### Memo: minimum direct gap requirement and candidate selection among crystals that contain zinc

This memo reports a search among 13 crystals that contain zinc for one with a minimum direct gap of 1.29 eV, to within 0.08 eV. Candidates are calculated one after another with PBEsol using VASP 6.6.1.

Known values of the volume per atom, from earlier calculations, are as follows.

```json
[
  {"candidate": "MgZn3S4", "structure": "I-42m", "volume per atom (Å³)": 20.03},
  {"candidate": "Zn2Be3Cd2S7", "structure": "R3m", "volume per atom (Å³)": 18.43},
  {"candidate": "Zn3CdTeSe3", "structure": "Cm", "volume per atom (Å³)": 25.15},
  {"candidate": "Zn2GaCuS4", "structure": "I-42m", "volume per atom (Å³)": 18.76},
  {"candidate": "Mg2ZnCdO4", "structure": "P4/mmm", "volume per atom (Å³)": 10.66},
  {"candidate": "Zn2Cd4Se3S3", "structure": "P3m1", "volume per atom (Å³)": 24.53},
  {"candidate": "Li4ZnP2", "structure": "R-3m", "volume per atom (Å³)": 17.67},
  {"candidate": "ZnHgS2", "structure": "R3m", "volume per atom (Å³)": 22.21},
  {"candidate": "ZnCd4SeS4", "structure": "Cm", "volume per atom (Å³)": 24.23},
  {"candidate": "ZnCu2SiS4", "structure": "I-4", "volume per atom (Å³)": 17.59},
  {"candidate": "Zn3Cd3Te4S2", "structure": "Pm", "volume per atom (Å³)": 27.75},
  {"candidate": "CaZnO2", "structure": "I4_1/amd", "volume per atom (Å³)": 11.74},
  {"candidate": "ZnAl4CdSe8", "structure": "C2", "volume per atom (Å³)": 24.43}
]
```

For crystals that contain zinc, earlier results link a larger volume per atom to a smaller minimum direct gap in most cases. The choice of candidates follows that trend.

1. Run 1: ZnCd4SeS4, with 0.94 eV.
2. Too low. Moving to a smaller volume per atom, the next candidate is ZnHgS2 (22.21 Å³), which gives 0.35 eV.
3. The result for ZnHgS2 moved away from the target, against the rule of thumb, so volume per atom is not all that counts. The search continues. Next, ZnCu2SiS4, picked for its smaller volume per atom of 17.59 Å³ because the last value was too low. It returns 1.63 eV.
4. On a linear estimate, the target corresponds to a volume per atom of about 18.82 Å³. Running Zn2GaCuS4, the closest remaining candidate at 18.76 Å³, gives 1.30 eV.

That matches the target of 1.29 eV, and the search ends after four runs.